The task is to find, among 9 crystals that contain niobium, one with a basal-plane product of resistivity and mean free path of 9.892 ×10⁻¹⁶ Ω m² ± 1.000 ×10⁻¹⁶ Ω m². Candidates are calculated one after another with PBE in VASP 6.6.1. The table below summarises the Fermi velocity for each candidate, taken from earlier calculations.

<table>
<tr><th>candidate</th><th>structure</th><th>mean Fermi velocity (×10⁵ m/s)</th></tr>
<tr><td>NbGa3</td><td>I4/mmm</td><td>3.30</td></tr>
<tr><td>NbIr</td><td>P4/mmm</td><td>6.08</td></tr>
<tr><td>NbCu</td><td>NiAs type</td><td>2.63</td></tr>
<tr><td>TiNbC2</td><td>R-3m</td><td>6.07</td></tr>
<tr><td>TaNbMo</td><td>I4mm</td><td>4.98</td></tr>
<tr><td>ZrNbCN</td><td>P3m1</td><td>4.73</td></tr>
<tr><td>HfNbCN</td><td>P4/mmm</td><td>7.69</td></tr>
<tr><td>TaNbN</td><td>P3m1</td><td>6.17</td></tr>
<tr><td>TaNbP2</td><td>R-3m</td><td>6.15</td></tr>
</table>

Earlier results for crystals that contain niobium show that those with a higher Fermi velocity mostly have a smaller basal-plane product of resistivity and mean free path. This guides the choice of the next candidate.

We start with NbIr. Its basal-plane product of resistivity and mean free path comes out as 5.744 ×10⁻¹⁶ Ω m². Since the value is too low, the next crystal should have a lower Fermi velocity. The choice is TiNbC2, at 6.07 ×10⁵ m/s, and it yields 10.146 ×10⁻¹⁶ Ω m². That is within the tolerance, so this is the crystal the search was meant to find.